Selection among crystals of two elements by mean nearest-neighbour distance

Among 9 crystals of two elements we look for a crystal whose mean nearest-neighbour distance is 2.625 Å to within 0.030 Å. Each candidate is calculated separately with PET-OMat-S, using UPET.

The following table gives the known mean atomic mass of every candidate.

```
candidate  structure  mean atomic mass (u)
LiF         wurtzite                 12.97
ZrCd          P4/nmm                101.82
Co3Ni          P-6m2                 58.87
PdIr4           C2/m                175.06
SiO2          Pna2_1                 20.03
Si4C            Imma                 24.87
SiSn              Pm                 73.40
Ge5C            Imm2                 62.53
InNi4          P-6m2                 69.92
```

Earlier results for crystals of two elements show that those with a higher mean atomic mass mostly have a larger mean nearest-neighbour distance. This guides the choice of candidates.

The search begins with Ge5C, and the result is 2.179 Å.

The last value is too low. Choosing a higher mean atomic mass leads to ZrCd, with a mean atomic mass of 101.82 u, which gives 3.123 Å.

Linear estimate from the last two results: the target should lie at a mean atomic mass near 81.09 u. The closest remaining candidate is SiSn, with 73.40 u. Its result is 2.527 Å.

After three runs, the search stops. The guiding rule, applied to the results so far, calls for a mean atomic mass between 73.40 u and 101.82 u, and no candidate that remains untried has a mean atomic mass in that interval. The nearest value was found for SiSn: 2.527 Å.